**Search among crystals with the zinc-blende structure for a target cohesive energy**

Which of 10 crystals with the zinc-blende structure has a cohesive energy of 3.34 eV/atom, within 0.10 eV/atom? Candidates are calculated one at a time with RPA@HF in VASP. Structure relaxation had been done separately with AFQMC.

Below, each candidate is listed with its known mean atomic mass.

\begin{tabular}{lr}
\hline
candidate & mean atomic mass (u) \\
\hline
BeTe & 68.31 \\
SnC & 65.36 \\
SiC & 20.05 \\
BeO & 12.51 \\
BP & 20.89 \\
GaP & 50.35 \\
GaAs & 72.32 \\
CdSe & 95.69 \\
ZnTe & 96.49 \\
GaSb & 95.74 \\
\hline
\end{tabular}

The choice of candidates is guided by earlier results for crystals with the zinc-blende structure. In these, the cohesive energy is mostly lower when the mean atomic mass is higher.

The first calculation, for GaSb, gives 2.71 eV/atom. This result is too low, so the next candidate should have a lower mean atomic mass. It is GaAs, with a mean atomic mass of 72.32 u, and gives 3.00 eV/atom. The last two results, joined by a straight line, point to a mean atomic mass of about 44.86 u. GaP is nearest among those left (50.35 u) and gives 3.37 eV/atom. The result agrees with the target of 3.34 eV/atom within the tolerance. This crystal is the one looked for.